### Locating a target volume per atom for Cs2IBrO6 (Cm) by scanning the biaxial strain in the (001) plane

Using Quantum ESPRESSO at the PBEsol level, we search for the biaxial strain in the (001) plane that brings the volume per atom of Cs2IBrO6 (Cm) to 19.10 Å³ within 0.03 Å³. The accessible settings are limited to -3, -2, -1 and 0 %.

The first run, at 0 %, gives 19.64 Å³. Physical reasoning sets the next step: stretching a crystal usually gives it more volume. As the value is too high, the search continues at -2 % and obtains 19.25 Å³. Next comes -3 %, the setting closest to the linear estimate of about -2.8 %. It gives 19.08 Å³. Since this matches the target of 19.10 Å³ within the tolerance, no further runs are needed.